Using PBE in VASP 6.6.1, we looked for the strain along [111] under uniaxial stress at which the maximum zone-centre phonon frequency without LO shift of AlAs (zinc blende) equals 358 cm⁻¹ to within 1 cm⁻¹. The calculations can only be carried out at -3, -2, -1 and 0 %, so the answer has to come from among these settings.

Starting from 0 %, the result is 346 cm⁻¹.

Since the extreme setting we began with gave a value that was too low, the search could only proceed in one direction. Running -2 % next gave 354 cm⁻¹.

Drawing a straight line through the last two results puts the target near -3.0 %, so we run at -3 %, the closest setting available, and get 358 cm⁻¹.

With that, the result sits within the tolerance of the target, and the search closes after three runs.